# Searching crystals of four elements for a chosen band gap

We looked among 8 crystals of four elements for one whose band gap came to 1.946 eV, within 0.100 eV, calculating one candidate after another with PBE in GPAW. The calculations started from structures that had already been relaxed with r2SCAN. The mean atomic mass was already known for every candidate, as the table below lists.

\begin{tabular}{lr}
\hline
candidate & mean atomic mass (u) \\
\hline
Cs3Mg3Br5Cl4 (P-1) & 68 \\
LaY5Al2O12 (Cm) & 41 \\
HfGeSn4N8 (Pm) & 60 \\
Sr2TiSnO6 (P4/mmm) & 44 \\
MgZnSi2O6 (C2/c) & 24 \\
Mg3Be3Cd2S8 (Cmm2) & 36 \\
ScAl2GaSb4 (P4/mmm) & 82 \\
ZnIn2Te3Se (Cm) & 108 \\
\hline
\end{tabular}

Earlier results for crystals of four elements showed that those with a higher mean atomic mass mostly had a smaller band gap, and this guided the choice.

The first candidate was ScAl2GaSb4, with a band gap of 0.000 eV. Too low, and the search moved to a lower mean atomic mass, choosing HfGeSn4N8 (60 u), which gave 0.576 eV. With the result too low, the next pick was LaY5Al2O12, whose mean atomic mass was lower at 41 u. It gave 4.448 eV. A straight line through the last two results put the target at a mean atomic mass of about 53 u. Of the remaining candidates, Sr2TiSnO6 came nearest, with 44 u, and it gave 1.962 eV. The match was close enough to 1.946 eV, and the search among the crystals ended with this one.